This search seeks the pressure at which the band gap of SnF4 (C2/c) equals 5.559 eV within 0.004 eV, computed with HSE06+D3 in VASP 6.6.1. The accessible settings are restricted to 0, 1, 2, 3 and 4 GPa.

A first calculation at 2 GPa yields 5.513 eV. This is too low, and one run does not show the direction, so a second run follows at 3 GPa. It gives 5.536 eV. A straight line through the last two runs reaches the target at about 4.0 GPa. The nearest available setting, 4 GPa, gives 5.561 eV. With this result within tolerance, the search for 5.559 eV ends.